Search among films with (100) faces for a given electron affinity

Target for this search: an electron affinity of 4.056 eV, within 0.080 eV, among 8 films with (100) faces. The candidates are calculated one by one with r2SCAN+D4 in VASP 6.6.1. All calculations start from geometries relaxed with PBE. For each candidate, the band gap is available from earlier work and is summarised here.

```
candidate	crystal structure	film	band gap (eV)
Al5As2P3(100)	–	8 Å, As at the surface	1.67
Li2SO4(100)	P2_1/c	8.1 Å	6.60
LaCuSO(100)	P4/nmm	8.0 Å	1.88
Al5SbAsP3(100)	–	8 Å, Sb at the surface	1.52
MgO(100)	P4_2/mnm	13.9 Å	3.53
Zn4HgTeSe4(100)	Imm2	4.2 Å	1.99
Cd2HgTe3(100)	I-4m2	9.4 Å	1.34
CaMgH4(100)	P2_1/m	11.5 Å	3.06
```

Among films with (100) faces, a larger band gap has in earlier results mostly gone with a smaller electron affinity, and the selection is made accordingly.

1. Starting with LaCuSO(100), the result was 2.186 eV.
2. The value lies below the target. The next calculation was for Cd2HgTe3(100), which has a smaller band gap (1.34 eV), and the result was 4.105 eV.

The result matches the target of 4.056 eV, so this is the crystal that was looked for. The search took two runs.